## Searching among films with (100) faces for a given electron affinity

The search concerns 9 films with (100) faces, and the goal is an electron affinity of 4.993 eV, within 0.200 eV. With HSE06@PBE in GPAW, the candidates are calculated one at a time. For the structures themselves, a prior relaxation with PBEsol was used.

Each candidate has a band gap known from earlier calculations. These values appear in the following table.

| candidate | crystal structure | film | band gap (eV) |
|---|---|---|---|
| AlGa2P3(100) | Imm2 | 3.9 Å | 2.789 |
| BaSrO4(100) | Pmn2_1 | 10.1 Å | 3.951 |
| MgF2(100) | rutile | 4.6 Å | 8.671 |
| NaN3(100) | C2/m | 14.8 Å | 5.412 |
| Pb5TeSe4(100) | C2/m | 6.3 Å | 1.033 |
| CsRbO2(100) | Imm2 | 10.5 Å | 2.402 |
| Al5AsP4(100) | I-4 | 4.4 Å | 0.660 |
| In2O3(100) | Pbcn | 16.0 Å | 2.184 |
| ZrSiO4(100) | I-4m2 | 9.3 Å | 4.420 |

Earlier results for films with (100) faces show that those with a larger band gap mostly have a smaller electron affinity. This trend guides the choice of candidates.

The search starts with AlGa2P3(100). Its electron affinity is 3.434 eV. Being too low, the value points to a smaller band gap. Accordingly, Al5AsP4(100) (0.660 eV) is calculated next, giving 4.865 eV. Since this falls within the tolerance, the search is complete and this crystal is the answer.